## A search among crystals that contain silicon for a given Young's modulus

Among 11 crystals that contain silicon, a crystal with a Young's modulus of 123 GPa, within 2 GPa, is sought. Each candidate is calculated in turn with GFN1-xTB using tblite. Earlier calculations give the following values of mean nearest-neighbour distance for the candidates.

| candidate | structure | mean nearest-neighbour distance (Å) |
|---|---|---|
| Si2Ge3Sn | Cmc2_1 | 2.47 |
| HfSi4C5 | R3m | 1.95 |
| Si2Ge3C | P3m1 | 2.25 |
| Si9Ge5 | Cm | 2.44 |
| Si8GeSn | R3m | 2.43 |
| Si4Ge5Sn2C | Cm | 2.33 |
| Si2Ge5C | P-42m | 2.29 |
| ZrSi4GeN8 | Pm | 1.78 |
| Si2Ge3Sn5 | Cm | 2.55 |
| Si8GeSn2Pb | Cm | 2.46 |
| Si5PbN8 | R-3m | 1.87 |

Among crystals that contain silicon, those with a larger mean nearest-neighbour distance have mostly had a lower Young's modulus in earlier results, and the search uses this as a guide. The calculation for Si2Ge5C, chosen first, gives a Young's modulus of 98 GPa. Too low. Moving to a smaller mean nearest-neighbour distance, the next candidate is Si2Ge3C (2.25 Å), with a result of 71 GPa. The result for Si2Ge3C moved away from the target, contrary to the working rule, so the mean nearest-neighbour distance does not determine the outcome alone. The search continues. Since the value falls short of the target, a crystal with a smaller mean nearest-neighbour distance is chosen next. This is HfSi4C5, at 1.95 Å, which gives 122 GPa. The search ends here, since this crystal meets the target within the tolerance.